A crystal with a chosen volume per atom, picked from crystals that contain gallium

Target: a volume per atom of 31.665 Å³, within 0.700 Å³. Candidates: 12 crystals that contain gallium. Each is calculated in turn with PET-OMat-S in UPET 0.3.1. Known mean atomic mass for each candidate:

```json
[
  {"candidate": "GaFe (CsCl type)", "mean atomic mass (u)": 62.8},
  {"candidate": "Ga3InSb4 (P-43m)", "mean atomic mass (u)": 101.4},
  {"candidate": "Sc2AlGaN4 (I-4)", "mean atomic mass (u)": 30.3},
  {"candidate": "CaGa3Si (I4mm)", "mean atomic mass (u)": 55.5},
  {"candidate": "Al3Ga3Bi2SbAs3 (Cm)", "mean atomic mass (u)": 87.9},
  {"candidate": "AlGa2In3As6 (P31m)", "mean atomic mass (u)": 80.0},
  {"candidate": "Ga5InSb5As (Pmm2)", "mean atomic mass (u)": 95.6},
  {"candidate": "Sc3Al3Ga2Ni (P-62m)", "mean atomic mass (u)": 46.0},
  {"candidate": "MgMn6AlGa2As3 (P-6m2)", "mean atomic mass (u)": 57.3},
  {"candidate": "Y2Ga9InN12 (P1)", "mean atomic mass (u)": 45.3},
  {"candidate": "Al3Ga2As4P (I-4m2)", "mean atomic mass (u)": 55.1},
  {"candidate": "GaIn2Sb2P (P3m1)", "mean atomic mass (u)": 95.6}
]
```

In earlier data on crystals that contain gallium, candidates whose mean atomic mass is higher mostly also have a volume per atom that is larger. The next pick relies on this.

1. Run 1 is GaFe. Its volume per atom comes out as 12.115 Å³.
2. That is too low. So the next candidate has a higher mean atomic mass: Ga5InSb5As, with 95.6 u. It gives 29.965 Å³.
3. The last two results, joined by a straight line, point to a mean atomic mass of about 98.7 u. Ga3InSb4, at 101.4 u, is the closest left. It gives 31.630 Å³.

Ga3InSb4 gives 31.630 Å³, which meets the target. Total: three runs.